The question addressed here is which of 11 crystals that contain vanadium reaches a Debye temperature of 231.16 K, allowing a deviation of 20.00 K. Candidates were calculated singly with PET-OMAD-S in UPET. Each candidate is listed below together with its known mean atomic mass.

| candidate | mean atomic mass (u) |
|---|---|
| TaV (CsCl type) | 116 |
| Ta3VC4 (Pmmm) | 80 |
| Ta2VC3 (Immm) | 75 |
| V4W3 (I4/mmm) | 108 |
| Mg3VN3 (Cmcm) | 24 |
| VP (NiAs type) | 41 |
| Ta2Nb2V3N7 (C2/m) | 57 |
| V3Al2WC2 (P3m1) | 52 |
| TiVGa5 (Pmc2_1) | 64 |
| Ta2VCN2 (Pm) | 75 |
| TaVB4 (Immm) | 46 |

Among crystals that contain vanadium, a higher mean atomic mass has in earlier results mostly gone together with a lower Debye temperature, and the search makes use of this.

Starting with VP, the result is 674.81 K.

The value lies above the target. V4W3, whose mean atomic mass is higher at 108 u, is therefore calculated next and gives 285.77 K.

To lower the result, a candidate with a higher mean atomic mass is needed. TaV, at 116 u, gives 192.38 K.

The search ends here without a match. Going by the results so far and the rule that guided the search, the wanted crystal should have a mean atomic mass between 108 u and 116 u, but none of the untried candidates falls in that range. The closest result was that of TaV, at 192.38 K.